The biaxial strain in the (0001) plane is adjusted until the electronic permittivity of LiAlO2 (R-3m) lies within 0.004 of 3.121. Each run uses PBE as implemented in the unnamed plane-wave code. Only the settings -2.4, -1.2, 0, +1.2 and +2.4 % are accessible in the calculations.

The initial setting is 0 %. It gives 3.101.

The result lies below the target. To find the direction, a second run follows at +2.4 %, giving 3.148.

The last two runs suggest, by a linear estimate, a setting of about +1.0 %. The closest available one is +1.2 %. It gives 3.123.

With this result, the target of 3.121 is met within the tolerance. The search is complete.